# Finding the biaxial strain in the (0001) plane at which PbSbAsO6 (P312) has the desired minimum direct gap

At what biaxial strain in the (0001) plane does the minimum direct gap of PbSbAsO6 (P312) reach 2.087 eV, within 0.020 eV? This is determined by calculations with PBE in GPAW 26.7.0. The runs are restricted to the settings -1, 0, +1 and +2 %. Intermediate values cannot be computed.

The search begins at 0 %, with a result of 2.411 eV. The value is too high, but a single run does not indicate the direction. A second run at +1 % gives 2.245 eV. A straight line through the last two runs reaches the target at about +2.0 %. The nearest setting available is +2 %, which gives 2.078 eV. Since this is within the tolerance, the search is closed, having taken three runs in total.